Screening crystals of two elements for a target minimum direct gap

Using GPAW with GLLB-SC, we screen 9 crystals of two elements one by one for a minimum direct gap of 1.9 eV within 0.3 eV. All crystal structures had been relaxed with PBEsol prior to these calculations.

Known values of mean atomic mass for all candidates are given below.

| candidate | structure | mean atomic mass (u) |
|---|---|---|
| Y2O3 | P-3m1 | 45.16 |
| SiO2 | P1 | 20.03 |
| BeO | P4_2/mnm | 12.51 |
| RbCl | rock salt | 60.46 |
| MgSe | rock salt | 51.64 |
| In2Te5 | I4/m | 123.95 |
| AlN | wurtzite | 20.49 |
| Na2Te | antifluorite | 57.86 |
| CsCl | rock salt | 84.18 |

Earlier results show that crystals of two elements with a higher mean atomic mass mostly have a smaller minimum direct gap. The selection follows this trend. We start with RbCl, whose minimum direct gap comes out as 9.8 eV. To lower the result, the next candidate has a higher mean atomic mass: In2Te5 at 123.95 u, yielding 1.5 eV. The result falls short of the target. Next is CsCl, with a lower mean atomic mass of 84.18 u, which yields 9.5 eV. The search ends without a match. The results so far and the guiding rule place the wanted mean atomic mass between 84.18 u and 123.95 u, but no untried candidate falls in this interval. The closest result is that of In2Te5, at 1.5 eV.